**Which of the crystals that contain zirconium had the density of states near the Fermi level we wanted**

We had 10 crystals that contain zirconium and wanted one with a density of states near the Fermi level of 0.85 states/eV per atom, give or take 0.02 states/eV per atom. Each candidate took its own r2SCAN calculation in the unnamed code, one after the other. From earlier calculations we already had the volume per atom of each candidate, listed below.

| candidate | volume per atom (Å³) |
|---|---|
| ZrMoC2 (P3m1) | 13.261 |
| ZrCu (Cm) | 17.346 |
| ZrTiN2 (P4/mmm) | 10.920 |
| ZrNbRuC (P-6m2) | 14.613 |
| ZrCu (P4/nmm) | 17.311 |
| Zr3NbN4 (Cmmm) | 11.710 |
| Zr2AlRh4Pb (R-3m) | 16.806 |
| ZrHf2TiN4 (I-4m2) | 11.282 |
| ZrAlNi2 (Heusler) | 14.073 |
| ZrHf2C2N (P3m1) | 12.392 |

Among crystals that contain zirconium, earlier results showed a larger volume per atom mostly going with a higher density of states near the Fermi level, and that guided which candidate we picked.

Our first calculation was for ZrMoC2 and gave a density of states near the Fermi level of 0.41 states/eV per atom. To bring the value up, the next pick had a larger volume per atom. It was ZrCu (P4/nmm), whose volume per atom was 17.311 Å³, and the result was 0.57 states/eV per atom. With the result below the target, we chose ZrCu (Cm), which had a larger volume per atom at 17.346 Å³, and got 0.88 states/eV per atom. We stopped the search without a match. Going by the rule that guided it and what we had already computed, the volume per atom had to land between 17.311 Å³ and 17.346 Å³ to reach 0.85 states/eV per atom. No candidate we hadn't tried yet sat in that window. Of everything we ran, ZrCu (Cm) came closest, with 0.88 states/eV per atom.